The question was which of 16 crystals that contain gallium has a band gap of 1.710 eV, within 0.100 eV. We calculated the band gap for one candidate at a time with HSE06 in the unnamed plane-wave code.

Values of mean nearest-neighbour distance for all candidates were available from earlier calculations:

| candidate | structure | mean nearest-neighbour distance (Å) |
|---|---|---|
| Ga7InSb8 | F-43m | 2.67 |
| Ga6SbAs4P | P3m1 | 2.46 |
| GaCdAsS | R3m | 2.42 |
| AlGaIn2P4 | R3m | 2.41 |
| AlGaIn2As4 | R3m | 2.51 |
| Al3GaCd4As4S4 | R3m | 2.41 |
| Ga3InBSb5 | R3m | 2.56 |
| GaCdSbSe | R3m | 2.57 |
| YGaO3 | R-3c | 2.01 |
| Ti3Ga | Cu3Au type | 2.84 |
| GaAg2BSe3S | P1 | 2.19 |
| BaGa2 | P6/mmm | 2.92 |
| AlGaSe5 | I-4 | 2.45 |
| GaInCu2S4 | I-4 | 2.33 |
| GaCdBiTe | R3m | 2.74 |
| AlGa2Cu3S6 | C2/m | 2.22 |

For crystals that contain gallium, earlier results indicated that the band gap is mostly smaller where the mean nearest-neighbour distance is larger. The choice was guided by this.

The search began with GaCdAsS. Its band gap was 1.346 eV. Since the result was too low, we chose GaInCu2S4, with a smaller mean nearest-neighbour distance (2.33 Å). Its result was 1.706 eV. The result was within the tolerance, and the search ended with this crystal.